At what thickness of a film with (110) faces does the band gap of Cs2SnCl6 (Fm-3m) reach 2.60 eV, to within 0.01 eV? We answer this with calculations using vdW-DF-cx in SIESTA. Before these calculations were made, each structure was relaxed using PBEsol. The calculations can be carried out only at the following settings: 3.7, 7.3, 11 and 14.6 Å.

Starting at 14.6 Å, the result is 2.57 eV. With the first run made at a limit of the range and its value too low, settings on only one side are left for consideration. 7.3 Å is selected next. The result is 2.87 eV. The runs at 7.3 Å and 14.6 Å bracket the target. A run at 11 Å, inside that interval, yields 2.60 eV. This lies within the tolerance, so we are finished after three runs.